We looked for a crystal among 12 films with (11-20) faces whose surface energy is 0.63 J/m², within 0.03 J/m², calculating one candidate at a time using r2SCAN in VASP.

Below, each candidate is listed with its mean nearest-neighbour distance as found in earlier calculations.

| candidate | crystal structure | film | mean nearest-neighbour distance (Å) |
|---|---|---|---|
| Zn2TeS(11-20) | R3m | 4.0 Å | 2.3367 |
| CsLiS(11-20) | P6_3/mmc | 6.4 Å | 2.6389 |
| AlBSb2(11-20) | R3m | 4.0 Å | 2.3116 |
| AlP(11-20) | wurtzite | 15.4 Å | 2.3403 |
| KCrS2(11-20) | R-3m | 7.2 Å | 2.5324 |
| MgTe(11-20) | wurtzite | 9.1 Å | 2.7398 |
| MgHgSe2(11-20) | R3m | 10.7 Å | 2.5630 |
| HfSiC2(11-20) | R3m | 6.6 Å | 1.9132 |
| MgPbSeS(11-20) | P-6m2 | 7.9 Å | 2.6424 |
| NbS(11-20) | WC type | 4.9 Å | 2.4954 |
| SnPbTeSe(11-20) | R3m | 4.4 Å | 2.8265 |
| Cd4Te2SeS(11-20) | R3m | 8.8 Å | 2.6406 |

For films with (11-20) faces, previous calculations suggest a simple rule: where the mean nearest-neighbour distance is larger, the surface energy is mostly lower. The next candidate is picked accordingly.

The search begins with Cd4Te2SeS(11-20), which gives 0.26 J/m². Since the value is too low, the next candidate should have a smaller mean nearest-neighbour distance. That is NbS(11-20), at 2.4954 Å, and it yields 1.04 J/m². The last two results, joined by a straight line, suggest a mean nearest-neighbour distance of about 2.5717 Å. The nearest candidate still available is MgHgSe2(11-20) at 2.5630 Å. It gives 0.35 J/m². A straight-line estimate through the last two results lands at a mean nearest-neighbour distance of about 2.5356 Å. Since KCrS2(11-20), at 2.5324 Å, is closest among the rest, it was run next and gave 0.64 J/m². That settles it. This crystal is the one looked for, after four runs in total.